### Share of Te replaced by Se required for a target volume per atom in MgTe (wurtzite)

For MgTe (wurtzite), runs with LDA in Quantum ESPRESSO were used to locate the share of Te replaced by Se that gives a volume per atom of 28.7 Å³ ± 0.3 Å³. The search is restricted to the computed settings, namely 0, 25, 50, 75 and 100 %.

The search begins at 100 %, where the result is 25.3 Å³.

A value that is too low at the outermost setting leaves only one direction open. This was the outcome of the first run, and the search continued with 50 %, which gave 28.6 Å³. The result is close enough to 28.7 Å³, so no further runs are needed. The search took two runs.